**Finding the share of Pd replaced by Pt at which PdSe2 (Pa-3) reaches a set volume per atom**

For PdSe2 (Pa-3), the share of Pd replaced by Pt is sought that brings the volume per atom to 19.78 Å³, within 0.02 Å³, using r2SCAN calculations in the unnamed plane-wave code. Calculations are available only at 0, 25, 50, 75 and 100 %.

A first calculation at 25 % returns 20.18 Å³.
One run cannot show the direction for a value above the target. A run at 0 % is added and gives 20.22 Å³.
The step took the value away from the target. Going to 50 % instead gives 19.97 Å³.
The step helped but did not reach the target. A run further on, at 100 %, yields 19.74 Å³.
Since the target falls between the values at 50 % and 100 %, the run at 75 %, between them, comes next and gives 19.78 Å³.
The value falls within the tolerance, and no further runs are needed.